Choice of pressure for a target mean nearest-neighbour distance of CoNiMo2P2 (P-62m)

The mean nearest-neighbour distance of CoNiMo2P2 (P-62m) should reach 2.2653 Å, within 0.0009 Å. The pressure needed for this is found by SevenNet-l3i5 calculations in SevenNet. Results can be obtained for 0, 1.5, 3, 4.5 and 6 GPa, but not for intermediate or other settings.

The first run, at 0 GPa, gives 2.2841 Å. The result so far is too high. The search continues on the side indicated by the fact that pressure usually brings the atoms closer together, with 1.5 GPa giving 2.2793 Å. By linear estimate from the last two runs, the target lies at about 5.9 GPa. The run at 6 GPa, the nearest setting available, gives 2.2655 Å. This is within tolerance of the target, 2.2653 Å, and the search ends after three runs.